Density of CsCaF3 (cubic perovskite) as a function of biaxial strain in the (001) plane

Aim: find the biaxial strain in the (001) plane at which CsCaF3 (cubic perovskite) has a density of 4.288 g/cm³, within 0.010 g/cm³. Method: PBEsol, run in VASP 6.6.1. Calculations are limited to -2, -1, 0, +1 and +2 %.

Starting at −1 %, the value comes out at 4.261 g/cm³. −2 % is tried next because the value so far is too low and stretching a crystal usually lowers its density. The result is 4.326 g/cm³. The search ends without a match. −2 % and −1 % are neighbours among the available settings, and their results bracket 4.288 g/cm³, yet both fall outside the tolerance. The closer one is −1 %, with 4.261 g/cm³. Linear interpolation puts the target at about −1.4 %.